The aim is to find, among 9 crystals that contain aluminium, a crystal whose maximum zone-centre phonon frequency without LO shift is 882 cm⁻¹ to within 7 cm⁻¹. Candidates are calculated one after another using PBEsol+D3 in GPAW. For each candidate, the mean nearest-neighbour distance has already been calculated. These values are as follows.

| candidate | mean nearest-neighbour distance (Å) |
|---|---|
| AlAs (rock salt) | 2.61 |
| GaAlSb2 (P-4m2) | 2.64 |
| AlP (rock salt) | 2.51 |
| Al3AsP2 (P3m1) | 2.37 |
| GaAlAs2 (P-4m2) | 2.45 |
| AlAs (zinc blende) | 2.45 |
| AlSbAs2 (P-4m2) | 2.53 |
| AlBAsN (R3m) | 1.79 |
| GaAlP2 (P-4m2) | 2.36 |

The selection is guided by a trend seen in earlier results for crystals that contain aluminium: those with a larger mean nearest-neighbour distance tend to have a lower maximum zone-centre phonon frequency without LO shift.

For the first candidate, AlAs (zinc blende), the maximum zone-centre phonon frequency without LO shift comes out as 360 cm⁻¹. Since the value falls short of the target, the next candidate has a smaller mean nearest-neighbour distance. This is AlBAsN (1.79 Å), which yields 877 cm⁻¹. This candidate satisfies the target within the tolerance, which completes the search after two runs.